### Looking for the right Young's modulus among crystals that contain potassium

Using PBE in SIESTA, we look for a crystal with a Young's modulus of 22 GPa, within 2 GPa, among 9 crystals that contain potassium. The candidates are calculated one by one.

For each candidate, the mean nearest-neighbour distance is known from earlier calculations, as shown in the table.

| candidate | structure | mean nearest-neighbour distance (Å) |
|---|---|---|
| KTlCl2 | P-3m1 | 3.1797 |
| KPdF3 | cubic perovskite | 2.3193 |
| Cs3KCl4 | Pm-3m | 3.4571 |
| K2AlF5 | P4/mmm | 2.0837 |
| KTaO3 | cubic perovskite | 2.1771 |
| K3Na | Fm-3m | 4.2148 |
| KTlI2 | P-3m1 | 3.5425 |
| KNa2AuO | P4/mmm | 2.5875 |
| KH | rock salt | 2.8527 |

For crystals that contain potassium, a larger mean nearest-neighbour distance mostly goes with a lower Young's modulus, according to earlier results. This helps us decide which candidate to try.

For KTaO3, our first candidate, the calculation gives 305 GPa. Since we are above the target, we move to a larger mean nearest-neighbour distance and try KTlI2, with a mean nearest-neighbour distance of 3.5425 Å. This gives 14 GPa. Fitting a straight line through the last two results, the target lies near a mean nearest-neighbour distance of 3.5050 Å. So we try Cs3KCl4, with a mean nearest-neighbour distance of 3.4571 Å, and obtain 21 GPa. That meets the target of 22 GPa within the tolerance, so this is the crystal we wanted.